The question was at which biaxial strain in the (001) plane the mean nearest-neighbour distance of ZnCdTe2 (P-4m2) would come to 2.643 Å, with a tolerance of 0.001 Å. Calculations with LDA in GPAW 26.7.0 were used to answer it. The available settings were 0, +1.2, +2.4 and +3.6 %, and no runs were made at other values.

Starting at +3.6 %, the calculation returned 2.669 Å. The next setting followed from physics: stretching a crystal usually moves its atoms apart. As the value was too high, we ran +2.4 %, which gave 2.660 Å.

A straight line through the last two runs reached the target at about +0.1 %. The nearest available setting was 0 %, which gave 2.643 Å. With this result inside the tolerance, the search was complete after three runs.